A band gap of 4.261 eV, within 0.100 eV, is looked for among 10 crystals that contain tin. Candidates are calculated singly with HLE16 in VASP. The crystal structures had been relaxed with r2SCAN before these calculations.

Already available for all candidates is the mean atomic mass, as listed below.

| candidate | structure | mean atomic mass (u) |
|---|---|---|
| SnO2 | Pbcn | 50.2 |
| HfSn3O8 | P2 | 55.2 |
| HfSnO4 | Pnc2 | 60.2 |
| SnS2 | Fd-3m | 60.9 |
| Sc2SiSnO7 | Cm | 31.7 |
| Sc2TiSnO7 | Cm | 33.5 |
| Sc2GeSnO7 | Cm | 35.7 |
| Hf3SnO8 | P2 | 65.2 |
| Si4Sn | C2/m | 46.2 |
| Zn4Sn4Sb2AsP5 | P1 | 75.6 |

Among crystals that contain tin, a higher mean atomic mass has mostly been found together with a smaller band gap in earlier results. The choice of the next candidate was guided by this.

The first candidate is Hf3SnO8, for which 3.924 eV is obtained.

The value lies below the target, and a candidate with a lower mean atomic mass is taken: HfSnO4 (60.2 u), which gives 3.511 eV.

The rule of thumb is not followed by HfSnO4, whose result lies further from the target. Other factors than the mean atomic mass must play a part, and the search is continued. Since the value is too low, a lower mean atomic mass is looked for. HfSn3O8 (55.2 u) is chosen and gives 2.760 eV.

With HfSn3O8, the result moved away from the target instead of toward it. The mean atomic mass is evidently not all that counts, and further candidates are tried. Since the value is too low, a lower mean atomic mass is looked for. Sc2GeSnO7 (35.7 u) is chosen and gives 4.243 eV.

The search is complete at this point. The crystal sought is this one, found after four runs.